In this exercise, the thickness of a film with (110) faces is varied until the minimum direct gap of MgHgTe2 (I-42d) equals 1.87 eV within 0.01 eV. The values are calculated with r2SCAN using the unnamed plane-wave code. The search is restricted to the settings at which runs can be performed, namely 6.8, 9.1, 11.4 and 13.7 Å.

The calculation at 9.1 Å, our starting point, gives 1.84 eV.

This value is too low. One run alone cannot show which way to go, so we next calculate at 13.7 Å, with the result 1.66 eV.

The result moved away from the target. A run on the opposite side, at 6.8 Å, yields 1.87 eV.

The result therefore meets the target within the tolerance. In total, three runs were needed.